The question is which of 14 films with (11-20) faces has an ionisation energy of 6.00 eV to within 0.10 eV. The ionisation energy is obtained candidate by candidate from HSE06 calculations in VASP 6.6.1. Before these calculations, the structures were relaxed with PBEsol, which is not the method used for the values themselves. From earlier calculations, the band gap of each candidate is already known, and the values are listed below.

| candidate | crystal structure | film | band gap (eV) |
|---|---|---|---|
| GaInSb2(11-20) | P3m1 | 6.7 Å | 1.033 |
| Pb3SeS2(11-20) | P-3m1 | 4.2 Å | 2.329 |
| MgSnO3(11-20) | R-3 | 7.9 Å | 2.884 |
| CdTe(11-20) | wurtzite | 6.9 Å | 2.659 |
| MgSnN2(11-20) | R3m | 6.8 Å | 1.377 |
| MgGeN2(11-20) | P3m1 | 8.0 Å | 1.970 |
| Al3Sb2As(11-20) | P3m1 | 4.2 Å | 2.231 |
| HgCdTe2(11-20) | R3m | 4.6 Å | 2.312 |
| AlH3(11-20) | R-3c | 11.0 Å | 3.115 |
| AlN(11-20) | wurtzite | 9.3 Å | 4.239 |
| TiSiC2(11-20) | P6_3mc | 8.1 Å | 1.400 |
| Al2AsP(11-20) | R3m | 13.8 Å | 1.554 |
| Ge(11-20) | P6_3/mmc | 10.0 Å, H-capped | 1.716 |
| Sc2O3(11-20) | R3m | 10.2 Å | 4.865 |

Within films with (11-20) faces, those with a larger band gap have in earlier results mostly shown a higher ionisation energy, so the band gap serves as a guide when choosing among the candidates.

Beginning with HgCdTe2(11-20), we find an ionisation energy of 5.61 eV.

The value is too low. A larger band gap should help, so we take MgSnO3(11-20), whose band gap is 2.884 eV, and obtain 7.91 eV.

A linear estimate based on the last two results gives a band gap of about 2.409 eV, and Pb3SeS2(11-20), with 2.329 eV, is closest among the remaining candidates. Its result is 5.23 eV.

Taking the last two results as points on a straight line places the target at a band gap near 2.488 eV. With 2.659 eV, CdTe(11-20) is the nearest remaining candidate. It gives 5.94 eV.

This is the crystal we were looking for, so the search ends here after four runs.